We want to find the share of Ta replaced by W at which TaC (rock salt) has a density of 14.756 g/cm³, give or take 0.060 g/cm³. To do so, we run calculations with PBEsol in the unnamed plane-wave code. The calculations can only be carried out at a fixed set of settings, namely 0, 25, 50, 75 and 100 %.

The first run, at 100 %, gives 15.850 g/cm³. The first run already used a setting at one end of the available range, and its result came out too high. That leaves only settings on one side to try, so the next run uses 50 %. It gives 15.258 g/cm³. Drawing a straight line through the two most recent results points to about 8 %. We take the closest setting, 0 %, and get 14.646 g/cm³. With the target caught between 0 % and 50 %, a run at 25 % comes next. The result is 14.945 g/cm³. Two adjacent settings, 0 % and 25 %, produce results on opposite sides of 14.756 g/cm³, but both are too far from it to count. The search therefore finds no suitable setting. The closest result belongs to 0 %, at 14.646 g/cm³, and linear interpolation between the two puts the target near 9 %.